Which biaxial strain in the (0001) plane gives ScInO3 (R3c) the desired density

For ScInO3 (R3c), we search for the biaxial strain in the (0001) plane that gives a density of 5.790 g/cm³ within 0.010 g/cm³. The runs use PET-MAD-S 1.6 in UPET 0.3.1. Calculations are available only at -2.4, -1.2, 0, +1.2 and +2.4 %.

At +1.2 %, the result is 5.574 g/cm³.

The value so far is too low. Since stretching a crystal usually lowers its density, the next run uses 0 %. It gives 5.646 g/cm³.

A straight line through the last two runs reaches the target at about −2.4 %. The nearest available setting is −2.4 %. It gives 5.789 g/cm³.

The target is reached within the tolerance. In total, three runs were made.